Which of the crystals that contain arsenic has the wanted formation energy

We look among 8 crystals that contain arsenic for one whose formation energy is -0.55 eV/atom, to within 0.03 eV/atom. Each candidate is calculated separately with PET-MAD-S 1.6 in UPET 0.3.1. For each candidate we already have the mean atomic mass:

| candidate | mean atomic mass (u) |
|---|---|
| Al4As3P (Cm) | 45 |
| GeAs (I4mm) | 74 |
| AlGa6InSb6As2 (Imm2) | 90 |
| Al5SbAs3P (Cm) | 51 |
| AlGa2InAs4 (Cm) | 73 |
| Al6In2As5N3 (Pm) | 51 |
| InBAsP (P3m1) | 58 |
| CaZn2As2 (P-3m1) | 64 |

In earlier results for crystals that contain arsenic, mean atomic mass and formation energy mostly rise together: a higher mean atomic mass, a higher formation energy. That tells us where to look. GeAs first. Its formation energy is 0.10 eV/atom. Too high, so we go to a lower mean atomic mass: Al4As3P (45 u), which gives -0.64 eV/atom. Below target. Next is Al5SbAs3P, with a higher mean atomic mass of 51 u. Result: -0.54 eV/atom. So this is the crystal we were looking for.